The goal is a formation energy of -2.414 eV/atom, within 0.090 eV/atom. The candidates are 8 crystals that contain barium. We compute them one by one using PBEsol in GPAW. From earlier calculations, we already know the mean nearest-neighbour distance of each candidate. Here they are.

```
candidate	structure	mean nearest-neighbour distance (Å)
Ba3HfTi2O9	P4mm	2.160
BaIn2AgIr	I4mm	2.845
KBaNbSnO6	F-43m	2.169
BaRu2PbO6	P4/nbm	2.110
BaPd2Bi2	P4/mmm	2.947
Ba2TiSnO6	P4mm	2.135
BaAg2As2	I4/mmm	2.821
Ba2ZrTiSe6	P-3m1	2.761
```

Among crystals that contain barium, earlier results link the two properties. A larger mean nearest-neighbour distance mostly comes with a higher formation energy. That guides the next choice.

We start with Ba2ZrTiSe6. The result is -1.572 eV/atom.

Too high. We move to KBaNbSnO6, whose mean nearest-neighbour distance is smaller at 2.169 Å. That gives -2.474 eV/atom.

This is close enough to -2.414 eV/atom. So this crystal is the one we wanted.